**Electron affinity of Li2HfO3 (C2/m) as a function of thickness of a film with (100) faces**

Search over thickness of a film with (100) faces for Li2HfO3 (C2/m). Target electron affinity: 2.070 eV ± 0.009 eV. Method LDA, program Quantum ESPRESSO 7.5. Only 4.7, 9.3, 14 and 18.7 Å are open for calculation.

The starting run, at 14 Å, yields 2.120 eV. Above target. One run does not show which way to go, so 9.3 Å is tried next: 2.072 eV. Close enough to the target of 2.070 eV. Search finished.